Here the question is which of 8 crystals that contain indium has a minimum direct gap of 2.73 eV, within 0.10 eV. To answer it, I calculate the minimum direct gap with PBEsol in GPAW, one crystal at a time.

For every candidate I already know the mean atomic mass, as the following table shows.

```
candidate,structure,mean atomic mass (u)
AlInO3,R-3,38
ScIn3N4,Cm,56
Al7InN8,P4/mmm,26
GaInAsP,R3m,73
Ca3In2As4,Pnnm,72
KInPI,R3m,78
RbInS2,P6_3/mmc,66
VInO4,P2/c,38
```

Among crystals that contain indium, a higher mean atomic mass mostly goes with a smaller minimum direct gap, as earlier results show. This tells me which candidate to try.

For Ca3In2As4, the first crystal I calculate, the result is 0.18 eV.

To bring the value up, I go to a crystal with a lower mean atomic mass: Al7InN8 (26 u). It gives 3.60 eV.

That is too high, so I turn to a crystal with a higher mean atomic mass: AlInO3, whose mean atomic mass is 38 u. It gives 2.75 eV.

That matches the target of 2.73 eV, and I stop after three runs.